**Crystals that contain aluminium: search by band gap**

This search goes through 11 crystals that contain aluminium until one reaches a band gap of 2.3 eV within 0.2 eV. Calculations use HSE06@PBE in GPAW 26.7.0, one candidate at a time. Structure relaxation was done earlier, with PBEsol.

The candidates and their known mean atomic masses are listed here.

| candidate | structure | mean atomic mass (u) |
|---|---|---|
| Al3In2As5 | C2 | 68.5 |
| AlGaIn4P6 | P1 | 61.8 |
| AlBAs2 | P3m1 | 46.9 |
| Al3InAsP3 | R3m | 45.5 |
| AlPO4 | P3_121 | 20.3 |
| KAlSiO4 | P6_3 | 22.6 |
| AlGa6InN8 | P-42m | 42.0 |
| Al5GaAsPN4 | P3 | 30.5 |
| AlIn3P4 | R3m | 61.9 |
| InAlN2 | P-4m2 | 42.5 |
| Al7BN8 | Pm | 19.5 |

Previous results for crystals that contain aluminium show mean atomic mass and band gap moving in opposite directions in most cases, with a higher mean atomic mass usually paired with a smaller band gap. This guides the selection. For AlGa6InN8, the first candidate, the calculated band gap is 2.8 eV. Too high. The next candidate, Al3InAsP3, has a higher mean atomic mass of 45.5 u and gives 2.0 eV. A linear estimate from the last two results points to a mean atomic mass near 44.2 u. The closest remaining candidate is InAlN2, at 42.5 u, with a result of 2.2 eV. This is the crystal the search was looking for.